# Search over the strain along [001] under uniaxial stress for a specified mean nearest-neighbour distance in NbPb2BiO6 (Amm2)

For NbPb2BiO6 (Amm2), we look for the strain along [001] under uniaxial stress giving a mean nearest-neighbour distance of 2.0704 Å, accepting results within 0.0004 Å. The calculations use PBE in VASP. Only the settings -2, -1, 0, +1 and +2 % are available for runs in this workflow.

The search begins with a run at −1 %. The result is 2.0722 Å. The result exceeds the target. To establish the direction, a further run is made at −2 %, returning 2.0743 Å.

A linear estimate from the last two results puts the target at roughly −0.1 %, so the next run is at 0 %. It gives 2.0701 Å. With this value inside the tolerance, the workflow finishes.